A search among crystals of space group R3m for a given density

Among 15 crystals of space group R3m, one with a density of 5.644 g/cm³, within 0.200 g/cm³, is sought. Calculations with r2SCAN in VASP 6.6.1 are run one candidate at a time.

For each candidate, the known mean atomic mass is shown in the table.

| candidate | mean atomic mass (u) |
|---|---|
| AlGa4P4N | 44.4 |
| HgSnCO | 86.8 |
| Ag3Pd3Sn2 | 110.0 |
| In5B2N7 | 49.6 |
| ZrTiC | 50.4 |
| ZrHf2PC | 98.2 |
| GaInS2 | 62.2 |
| AlSbPN | 48.4 |
| TiSnPb2O6 | 67.7 |
| Zr2Hf2N3 | 83.1 |
| AlAgAu | 110.6 |
| ZnGaIn3CdO8 | 51.4 |
| HgGeSnO | 102.0 |
| Si5Sn3C6 | 40.6 |
| MgGaInO4 | 39.0 |

Among crystals of space group R3m, a higher mean atomic mass mostly goes with a higher density. This follows from earlier results and guides the search.

1. The first candidate is Ag3Pd3Sn2. Its density comes out at 10.599 g/cm³.
2. The result is above the target. The next choice is ZnGaIn3CdO8, with a lower mean atomic mass of 51.4 u. It gives 6.675 g/cm³.
3. Since the value is too high, we move to a lower mean atomic mass. The candidate is MgGaInO4 (39.0 u), which gives 5.555 g/cm³.

This crystal meets the target. The search took three runs.